## Screening crystals of space group Cm for a wanted Young's modulus

Task: find which of 17 crystals of space group Cm has a Young's modulus of 241.12 GPa within 10.00 GPa, calculating the Young's modulus with PET-OMAD-S in UPET 0.3.1 for one candidate at a time.

Mean nearest-neighbour distance for each candidate, from earlier calculations:

| candidate | mean nearest-neighbour distance (Å) |
|---|---|
| Ta5Sb3As | 2.720 |
| Cu2HgSnTeSeS2 | 2.393 |
| AlInB3N5 | 1.663 |
| TaNb2W3C5 | 2.160 |
| B3SbAsP | 2.021 |
| Zn2Cd3Se2S3 | 2.427 |
| Cd6Te2Se3S | 2.618 |
| TaNb3Sb2As2 | 2.641 |
| Mg2Zn2Te3S | 2.530 |
| Nb4C4N | 2.141 |
| TaNbWP3 | 2.475 |
| AlGa7As6P2 | 2.405 |
| In3SbAsP | 2.610 |
| Li2Ga2SeS3 | 2.275 |
| Al3Ga2Sb2As3 | 2.496 |
| Tl2Bi2TeSe3 | 3.015 |
| Y2ScAlGaIn3N8 | 2.246 |

Guide: for crystals of space group Cm, earlier results show a lower Young's modulus mostly where the mean nearest-neighbour distance is larger.

For Cd6Te2Se3S, tried first, the Young's modulus comes out at 38.85 GPa. Too low. Next is TaNb2W3C5, whose mean nearest-neighbour distance is smaller (2.160 Å). Result: 415.84 GPa. A straight line through the last two results puts the target at a mean nearest-neighbour distance of about 2.372 Å. Nearest among those left is Cu2HgSnTeSeS2 (2.393 Å), which gives 51.53 GPa. The last two results, joined by a straight line, point to a mean nearest-neighbour distance near 2.272 Å. Li2Ga2SeS3, at 2.275 Å, comes nearest and gives 44.80 GPa. Against the rule of thumb, Li2Ga2SeS3 lands further from the target. Mean nearest-neighbour distance alone does not decide, and the search goes on. To raise the value, Y2ScAlGaIn3N8 is calculated (mean nearest-neighbour distance 2.246 Å, smaller): 234.85 GPa. This is the crystal sought. The search took five runs.